# Density of states near the Fermi level screening across crystals that contain aluminium

Target: density of states near the Fermi level equal to 0.253 states/eV per atom within 0.020 states/eV per atom, among 12 crystals that contain aluminium. Method PBEsol, code VASP 6.6.1, one candidate per run.

For reference, here is the mean nearest-neighbour distance of every candidate, taken from earlier calculations:

```
candidate	structure	mean nearest-neighbour distance (Å)
TaAl4W	Cmmm	2.722
Al2CuIr	P4mm	2.512
Al3Ni2	P-3m1	2.419
Al4Cu	Ccce	2.446
HfAlTlBi2	P-4m2	2.987
TiNbAl2	Cmmm	2.793
TiTaAl2	I4/mmm	2.799
Al3Ag	I4/mmm	2.854
AlSb2As2N	I-4m2	2.365
TiAl2Pt	Pmc2_1	2.662
Al5GeSn2	P3m1	2.732
AlAg2BC2	P-6m2	2.103
```

Among crystals that contain aluminium, a larger mean nearest-neighbour distance has mostly gone with a higher density of states near the Fermi level in earlier results, so the search uses that.

1. TiNbAl2 first: 0.632 states/eV per atom.
2. The result is too high. AlSb2As2N, whose mean nearest-neighbour distance is 2.365 Å and so smaller, gives 0.378 states/eV per atom.
3. From a straight-line estimate the target should lie at a mean nearest-neighbour distance of about 2.154 Å. Next is AlAg2BC2 (2.103 Å), giving 0.237 states/eV per atom.

That is close enough to 0.253 states/eV per atom to be within the tolerance, so this crystal is the one sought.